For Cd2SeS (P3m1), we search for the share of S replaced by Te that brings the density to 5.331 g/cm³, allowing a deviation of 0.030 g/cm³. All runs use Stillinger-Weber in LAMMPS. Only the following settings are available for runs: 0, 25, 50, 75 and 100 %.

The first run, at 50 %, gives 5.611 g/cm³. This is too high, and one run cannot tell us which way to go. A second run at 0 % gives 5.315 g/cm³. That is within the tolerance, and the search is complete.